We search among 11 crystals that contain germanium for a crystal with a band gap of 3.36 eV, within 0.20 eV. We calculate the band gap for one candidate at a time with mBJ in VASP. The geometries stem from an earlier relaxation at the r2SCAN level.

The following table gives the known mean atomic mass of each candidate.

```
candidate          mean atomic mass (u)
Ge2Sb2S5 (Cm)                        61
Ge4Sn4Te7Se (Cm)                    109
GeSn3Se4 (P4/mmm)                    93
ZrTiGe2O8 (P2)                       34
SiGeO4 (P6_3mc)                      27
Li8GeSnO8 (Amm2)                     21
BeGeAs2 (I-42d)                      58
Ge3N4 (I-43d)                        39
Ge3N4 (Fd-3m)                        39
Ge2Sb2Se5 (Cm)                       87
Zn2GePb2O8 (C2/m)                    57
```

The choice of candidates follows a trend seen in earlier results for crystals that contain germanium. In these, a higher mean atomic mass usually comes with a smaller band gap.

The first candidate is Ge4Sn4Te7Se, whose band gap comes out at 0.55 eV. Since the result is too low, the next candidate has a lower mean atomic mass. Ge2Sb2Se5 (87 u) gives 0.16 eV. The result for Ge2Sb2Se5 moves away from the target, against the rule of thumb, so the mean atomic mass is not all that counts. We continue the search. A lower mean atomic mass should raise the result, so we calculate Ge3N4 (I-43d), with 39 u, and find 3.31 eV. This crystal is therefore the one we look for, and the search ends.